### Crystals of space group Pmm2 that contain phosphorus: selection of a candidate by bulk modulus

The question addressed is which of 10 crystals of space group Pmm2 that contain phosphorus reaches a bulk modulus of 83 GPa, within 1 GPa. The bulk modulus is obtained candidate by candidate from PBEsol calculations in the unnamed code.

The candidates and their mean nearest-neighbour distance, as known from earlier calculations, are given in the table below.

| candidate | mean nearest-neighbour distance (Å) |
|---|---|
| Al2In2SbAsP2 | 2.49 |
| AlGa3SbP3 | 2.39 |
| Al2Ga4AsP5 | 2.37 |
| Ga6Sb5P | 2.55 |
| AlGa3SbAsP2 | 2.42 |
| AlGa3Bi3P | 2.62 |
| AlGaPN | 2.06 |
| InBAsP | 2.20 |
| Al5InP6 | 2.38 |
| Al4SbAsP2 | 2.43 |

In earlier results for crystals of space group Pmm2 that contain phosphorus, the crystals with a larger mean nearest-neighbour distance mostly have a lower bulk modulus. The search makes use of this.

For AlGa3Bi3P, the first candidate, the bulk modulus comes out as 49 GPa. As the result falls short of the target, the next candidate should have a smaller mean nearest-neighbour distance. Al2Ga4AsP5, at 2.37 Å, is chosen and yields 83 GPa. Accordingly, this is the crystal sought, and the search is concluded.